# Finding the strain along [110] under uniaxial stress that gives NaBr (rock salt) a desired uniaxial stress

The question addressed here is at which strain along [110] under uniaxial stress the uniaxial stress of NaBr (rock salt) reaches 0.3 GPa, within 0.1 GPa, and it is answered by r2SCAN calculations in GPAW 26.7.0. Calculations are available only at -2, -1, +1 and +2 %, so the answer can be given only in terms of these settings.

The first run, at -2 %, gives -0.6 GPa. The value obtained so far is too low, and since more stretching needs more tensile stress, the next run was placed at -1 %, which gave -0.3 GPa. The last two runs, joined by a straight line, suggest that the target lies at about +1.0 %. The next run therefore uses +1 %, the nearest setting available, and gives 0.3 GPa. This lies within the tolerance of the target, and the search therefore ends here.